We search 10 crystals of space group R3m for a density of 6.24 g/cm³, within 0.20 g/cm³. The calculations use PET-OMAD-S in UPET. One candidate is done at a time.

The mean atomic mass is known for all of them. It is listed below.

```
candidate   mean atomic mass (u)
ZnHg6Te6Se                 151.0
HfNbSiC                     77.9
AlBSb2                      70.3
NbSi2B                      40.0
ZnCdSe2                     83.9
Hg2TeSe                    151.9
In8As4PN3                   80.7
RbIO3                       52.1
HfTaNb2C3                   83.0
AlInAs2                     72.9
```

Earlier results for crystals of space group R3m show a trend. Those with a higher mean atomic mass mostly have a higher density. This guides the choice.

For AlBSb2, the first candidate, the calculation gives 5.05 g/cm³.

The value falls short. The choice moves to a higher mean atomic mass: ZnCdSe2, at 83.9 u. It gives 5.53 g/cm³.

Too low. Next comes a crystal with a higher mean atomic mass, ZnHg6Te6Se (151.0 u). Result: 7.63 g/cm³.

After three runs, no crystal was found. The wanted crystal should have a mean atomic mass from 83.9 u to 151.0 u. This follows from the results and from the rule that guided the search. None of the remaining candidates falls in that window. The nearest value came from ZnCdSe2: 5.53 g/cm³.